The task is to find which of 17 crystals of space group P3m1 has an effective hole mass of 1.39 mₑ, within 0.04 mₑ. The effective hole mass is calculated for one candidate at a time, with LDA in VASP 6.6.1.

The band gap of every candidate is known from earlier calculations. It is listed below.

| candidate | band gap (eV) |
|---|---|
| Rb2KTaNb2O9 | 1.9 |
| SiSeS | 0.5 |
| LiBS2 | 0.7 |
| Zn5HgTe6 | 0.5 |
| Sn5Se2S8 | 0.7 |
| GaInBN3 | 0.9 |
| Sc2Al3GaN6 | 0.9 |
| Al2CS | 1.6 |
| Mg2ZnCdO4 | 1.0 |
| Mg5CdTe3S3 | 0.7 |
| HfCdN2 | 1.3 |
| MgZn2CdO4 | 0.6 |
| ScAl2InN4 | 1.7 |
| GaB2PN2 | 0.6 |
| Si7GeC8 | 1.5 |
| YAlN2 | 1.9 |
| Mo2SeS3 | 0.6 |

Earlier results for crystals of space group P3m1 show a trend. Those with a larger band gap mostly have a larger effective hole mass. This guides the choice. The rule applies only to crystals of space group P3m1.

First candidate: Zn5HgTe6. The calculation gives 0.18 mₑ. The value falls short. A larger band gap should help. Rb2KTaNb2O9 has 1.9 eV and gives 1.41 mₑ. This is the crystal sought. The search is complete.